Here, CHGNet 0.3.0 calculations in the chgnet package locate the biaxial strain in the (0001) plane that gives GaInO3 (R-3) a mean nearest-neighbour distance of 2.002 Å to within 0.001 Å. Only the settings -0.5, 0, +0.5 and +1 % are available for this search.

Starting at +0.5 %, the calculation gives 2.011 Å. The current value is too high. It is known that stretching a crystal usually moves its atoms apart. This points the search to 0 %, and the run there gives 2.007 Å.

A straight line through the last two runs reaches the target at about -0.63 %. The nearest available setting is -0.5 %, and it gives 2.002 Å. With this result inside the tolerance, the search concludes after three runs.